### Selection by electron affinity among films that contain oxygen

The search concerns which of 10 films that contain oxygen has an electron affinity of 2.471 eV to within 0.100 eV. Candidates are evaluated one by one using PBEsol in GPAW 26.7.0.

Values of the mean nearest-neighbour distance from earlier calculations are given below for all candidates.

| candidate | crystal structure | film | mean nearest-neighbour distance (Å) |
|---|---|---|---|
| NaGeNO(100) | Pca2_1 | 11.2 Å | 1.89 |
| HfGeO4(001) | P2/c | 4.9 Å | 1.91 |
| YAlO3(11-20) | R-3c | 7.9 Å | 1.93 |
| GeO2(100) | P4_12_12 | 9.9 Å | 1.77 |
| SiCO4(110) | C222_1 | 13.3 Å | 1.40 |
| Cd2SnO4(010) | Pbam | 10.0 Å | 2.10 |
| NaNO2(010) | Imm2 | 10.8 Å | 1.54 |
| Ca2SnO4(010) | Pbam | 9.7 Å | 2.12 |
| SiGeO4(010) | Pmn2_1 | 8.7 Å | 1.80 |
| ZnCdO2(11-20) | R3m | 10.1 Å | 1.97 |

Candidates are selected on the basis that, for films that contain oxygen, earlier results mostly link a larger mean nearest-neighbour distance with a smaller electron affinity.

For GeO2(100), chosen as the starting candidate, the electron affinity is found to be 5.243 eV.

Since this result is too high, a crystal with a larger mean nearest-neighbour distance is selected next: Ca2SnO4(010), with 2.12 Å, which gives 2.453 eV.

This crystal is therefore the one sought, and the search was ended after two runs.